Which of the crystals of four elements has the wanted volume per atom

I searched 13 crystals of four elements for a volume per atom of 12.88 Å³, allowing 0.08 Å³ either way, calculating one candidate at a time with PBEsol+U in SIESTA 5.4.2. Here are the candidates with their mean atomic mass, which I had before the search.

```
candidate	mean atomic mass (u)
KNaMnF4 (I4mm)	27.57
LiLaV2O7 (I-4m2)	32.70
Sr2ZrHfO6 (P4/mcc)	54.09
V2CdP4O14 (P-1)	26.77
ZrTiPb2O6 (R3m)	64.95
Ba3Ti2SnO9 (Cmmm)	51.36
Ca2TiSnO6 (R3)	34.27
Sr2LuFeO6 (Fm-3m)	50.20
ZrHf2TiO8 (C222)	52.01
KLaTi2O6 (I-42m)	36.97
Sr2ZrTiO6 (P4/mcc)	41.03
ScIn2Cu3O6 (P-3m1)	46.77
CaTiAl2O6 (I-42m)	23.79
```

Earlier results show that, among crystals of four elements, a higher mean atomic mass mostly goes with a larger volume per atom. This guided which candidate I tried next.

I calculated Ba3Ti2SnO9 first. The result was 13.27 Å³. That is too high, so I moved to a crystal with a lower mean atomic mass: ScIn2Cu3O6, at 46.77 u. It gave 13.47 Å³. The result for ScIn2Cu3O6 moved away from the target, against the rule of thumb, so the mean atomic mass is not all that counts here. I carried on with the search regardless. Since the result was too high, the next candidate needed a lower mean atomic mass. I chose Sr2ZrTiO6, with 41.03 u, and got 12.93 Å³. The value is close enough to 12.88 Å³, so this crystal is the one I wanted, found after three runs.